Among 9 crystals that contain oxygen, we look for a band gap of 6.0 eV within 0.1 eV, computing each candidate with PBE+D3 in GPAW 26.7.0. The structures come from a prior relaxation with PBEsol. The candidates and their known mean atomic mass are:

```
candidate	structure	mean atomic mass (u)
Ca4Sb2O	I4/mmm	60
Ga2SiGeO7	Cm	32
CeO2	fluorite	57
Li4GeSn3N4O4	P1	36
Mg4ZnCdO6	P1	31
SiGeSn2O8	P3	39
CdSnO3	R-3	56
SnO2	I4/m	50
SiO2	P4_12_12	20
```

Among crystals that contain oxygen, a higher mean atomic mass has mostly gone together with a smaller band gap in earlier results, and the search makes use of this.

We start with Ga2SiGeO7. The calculation gives 2.8 eV.

The result lies below the target. We move to a lower mean atomic mass and choose SiO2 (20 u), which yields 6.0 eV.

The value meets the target of 6.0 eV within the tolerance, so this crystal is the one we want.